Question: at which share of Hf replaced by Ti does the density of states near the Fermi level of HfN (rock salt) reach 0.412 states/eV per atom, within 0.004 states/eV per atom? Answered by calculations with PBE in CP2K. Geometries come from an earlier relaxation with PBEsol. Available settings for the runs: 0, 33.3, 66.7 and 100 %. No other values can be run.

At 33.3 % the first run gives 0.370 states/eV per atom. The value is below the target, and the direction is not yet known. Second run at 66.7 % gives 0.402 states/eV per atom. Not yet far enough. Continuing in the same direction to 100 % gives 0.411 states/eV per atom. The target was 0.412 states/eV per atom, and this result is within tolerance. Done.